For SnSiO4 (Cmmm), we look for the strain along [100] under uniaxial stress that gives a volume per atom of 10.180 Å³ (within 0.006 Å³). Calculations with PBE in VASP 6.6.1 will tell us. Runs are possible at -1, -0.5, 0, +0.5 and +1 %, and at no other setting.

The first run is at 0 %. It gives 10.220 Å³. So far the value is too high. Since stretching a crystal usually gives it more volume, the search moves to −0.5 %. That run gives 10.191 Å³. The last step went the right way, but not far enough. So we go further, to −1 %. It gives 10.162 Å³. None of the settings gives a result within the tolerance. The target of 10.180 Å³ is bracketed by the neighbours −1 % and −0.5 %. Of these, −0.5 % comes closest, with 10.191 Å³. If we join the two results by a straight line, the target sits at about −0.69 %.